Finding a target minimum optical phonon frequency among crystals of space group Pm that contain silicon

To find, among 17 crystals of space group Pm that contain silicon, the one with a minimum optical phonon frequency of 91.0 cm⁻¹, within 3.0 cm⁻¹, I calculated the candidates one by one using MACE-MPA-0 in MACE.

The mean atomic mass was known beforehand for all candidates, and I have listed it in the table below.

| candidate | mean atomic mass (u) |
|---|---|
| Ni3Pd2Pt3Si4 | 91 |
| CoPt3SiGe3 | 111 |
| Ti3CoSi4 | 39 |
| CoPtSi | 94 |
| NiPd2PtSi4 | 72 |
| CoNi6IrSi8 | 52 |
| ZrPt7Si8 | 105 |
| Co3Pd3Si2Ge | 69 |
| Nb3PtSi4 | 73 |
| HfTa3Si3Ge | 110 |
| HfPt7Si8 | 111 |
| NiPt5SiGe2 | 134 |
| TiPt7Si8 | 102 |
| Nb2W2Si7Ge | 69 |
| NiPtRu2Si4 | 71 |
| HfSi5N8 | 31 |
| Zr4PtSi3 | 81 |

Since earlier results for crystals of space group Pm that contain silicon show that a higher mean atomic mass mostly comes with a lower minimum optical phonon frequency, I let this guide the choice. To begin with I took HfTa3Si3Ge, which gave 86.3 cm⁻¹. Since the result was below the target, I moved to ZrPt7Si8, with a lower mean atomic mass of 105 u, and got 31.5 cm⁻¹. Against expectation, the value for ZrPt7Si8 drifted away from the target, a sign that the mean atomic mass is not all that matters. I went on searching. Being too low, the result pointed to a crystal with a lower mean atomic mass. That was Ti3CoSi4, at 39 u, with a result of 109.0 cm⁻¹. On a straight line through the previous two points the target falls at a mean atomic mass of about 54 u. Taking the nearest candidate left, CoNi6IrSi8 (52 u), gave 88.2 cm⁻¹. That matches 91.0 cm⁻¹, so this crystal is the one the search was after.